## Screening crystals of space group C2 by band gap

I looked for a crystal among 8 crystals of space group C2 with a band gap of 2.2 eV within 0.2 eV, calculating one candidate at a time with HSE06@PBE in GPAW. Structure relaxation was done earlier, with PBE+D3(BJ).

The table gives the known mean atomic mass of each candidate.

```
candidate,mean atomic mass (u)
LuYCl6,59.6
P4S3O3,26.8
ZnHg2Te3,141.6
TeS2,63.9
GaB5Sb3N3,44.3
ZnCdP2S6,43.2
AlGaCl6,38.7
ZnHg2Se3,117.2
```

Earlier results for crystals of space group C2 show that those with a higher mean atomic mass mostly have a smaller band gap. I used this to choose the candidates.

I started with LuYCl6. Its band gap comes out as 6.2 eV. The result is above the target, so I took ZnHg2Te3, with a higher mean atomic mass of 141.6 u. It gives 0.8 eV. A linear estimate through the last two results puts the mean atomic mass at about 120.3 u. The nearest remaining crystal, ZnHg2Se3 at 117.2 u, gives 1.2 eV. The linear estimate from the last two results is a mean atomic mass of about 56.2 u. The closest remaining candidate is TeS2, at 63.9 u, giving 1.5 eV. After four runs, I have stopped the search with nothing found. The results and the search rule put the mean atomic mass of the wanted crystal between 59.6 u and 63.9 u, with 2.2 eV as the aim, but no candidate left untried lies in that interval. The closest was TeS2, with 1.5 eV.